### The biaxial strain in the (001) plane at which Sc3AlIn3N7 (Cm) reaches a given volume per atom

At what biaxial strain in the (001) plane does the volume per atom of Sc3AlIn3N7 (Cm) come to 12.079 Å³, within 0.030 Å³? This is answered by calculations with MACE-MPA-0, carried out in MACE 0.3.16. Calculations exist at 0, +1, +2 and +3 %. Settings in between were not run.

The first setting tried is 0 %, and the result is 11.732 Å³. So far the value is too low. It is known that stretching a crystal usually gives it more volume. This points to +1 % as the next setting, and the run there gives 11.901 Å³. The last two runs define a straight line that meets the target at about +2.1 %. The nearest setting available is +2 %, where the calculation gives 12.076 Å³. Since this falls within the tolerance, the search is complete.